The task is to locate the strain along [010] under uniaxial stress for which the transverse strain of Si5Ge6Sn (Pmm2) equals 0.201 %, with a tolerance of 0.040 %. All runs use GFN1-xTB in tblite. Because the runs were restricted to -1.5, -0.75, +0.75 and +1.5 %, intermediate settings are not considered here.

The search begins at +1.5 %, where the result is -0.447 %. As the result is too low and a crystal that is stretched in one direction usually shrinks across it, the search moves to -0.75 %. That run gives 0.213 %. That value is acceptable, and the search is complete.